Pressure required for a target mean nearest-neighbour distance in Li2TaNbO6 (R3)

For Li2TaNbO6 (R3), the pressure is sought at which the mean nearest-neighbour distance equals 1.918 Å to within 0.001 Å. The runs are done with PBEsol in VASP. Runs are available only at 0, 1.5, 3, 4.5 and 6 GPa.

The search starts at 0 GPa, which gives 1.932 Å. It is known that pressure usually brings the atoms closer together. The value so far being too high, 1.5 GPa was chosen next and gave 1.927 Å. A straight line through the last two runs reaches the target at about 4.2 GPa. The nearest available setting, 4.5 GPa, gives 1.918 Å. The value is close enough to the target, so no further run is needed. The search took three runs.